We search 13 crystals of space group Pm that contain sulfur for one with a longitudinal speed of sound of 4.4 km/s to within 0.1 km/s, computing each candidate in turn with PET-MAD-S 1.6+D3(BJ) in UPET.

The table lists each candidate with its known mean atomic mass.

```json
[
  {"candidate": "In4SeS3", "mean atomic mass (u)": 79},
  {"candidate": "In4TeS3", "mean atomic mass (u)": 85},
  {"candidate": "MgCd7Te2Se2S4", "mean atomic mass (u)": 85},
  {"candidate": "Hg4Se3S", "mean atomic mass (u)": 134},
  {"candidate": "Mg2Cd2TeSeS2", "mean atomic mass (u)": 68},
  {"candidate": "ZnHg3SeS3", "mean atomic mass (u)": 105},
  {"candidate": "Ba7SrZn4S12", "mean atomic mass (u)": 71},
  {"candidate": "BaSr7Zn4S12", "mean atomic mass (u)": 58},
  {"candidate": "Mg7CdTe2Se2S4", "mean atomic mass (u)": 51},
  {"candidate": "Mg4TeSeS2", "mean atomic mass (u)": 46},
  {"candidate": "In4Se3S", "mean atomic mass (u)": 91},
  {"candidate": "Mg3CdSe2S2", "mean atomic mass (u)": 51},
  {"candidate": "Ba5Sr3Zn4S12", "mean atomic mass (u)": 66}
]
```

Earlier results for crystals of space group Pm that contain sulfur show that a higher mean atomic mass mostly goes with a lower longitudinal speed of sound, which guides the choice of candidates.

Starting with Mg3CdSe2S2, we obtain a longitudinal speed of sound of 4.8 km/s.

The value is too high. Next comes Ba5Sr3Zn4S12, with a higher mean atomic mass of 66 u, giving 4.5 km/s.

No further candidates need to be examined, since this crystal meets the tolerance.